Crystals of space group Imm2 selected by formation energy

Calculations with SevenNet-0 in SevenNet 0.13.0, carried out for one candidate at a time, are used to find which of 11 crystals of space group Imm2 has a formation energy of -1.35 eV/atom within 0.07 eV/atom.

Earlier calculations give the mean nearest-neighbour distance of each candidate, as listed in the following table.

```
candidate	mean nearest-neighbour distance (Å)
In5Sb2As3	2.72
YSc2In2N5	2.31
La2GaNi2As	2.67
Nb2CrCN2	2.12
Sc2Al2GaP5	2.41
Hf2Ti2NbN5	2.19
Si4Ge3Sn3	2.49
ZrTiPb2O6	2.05
Ga3SbAsP	2.47
GeSn	2.61
Nb2CN	2.24
```

Earlier calculations on crystals of space group Imm2 indicate that mean nearest-neighbour distance and formation energy mostly rise together: a larger mean nearest-neighbour distance usually accompanies a higher formation energy. The candidates are chosen accordingly.

1. The search begins with Ga3SbAsP, whose formation energy comes out as -0.28 eV/atom.
2. Since the result is too high, Nb2CrCN2 is chosen next for its smaller mean nearest-neighbour distance (2.12 Å). Its calculation yields -0.63 eV/atom.
3. This is too high, so a crystal with a smaller mean nearest-neighbour distance is taken next: ZrTiPb2O6, whose mean nearest-neighbour distance is 2.05 Å. It gives -2.40 eV/atom.

The search ended without a match. The results so far and the rule that guided the search place the wanted crystal at a mean nearest-neighbour distance between 2.05 Å and 2.12 Å, but none of the untried candidates lies in that range. The closest result was that of Nb2CrCN2, at -0.63 eV/atom.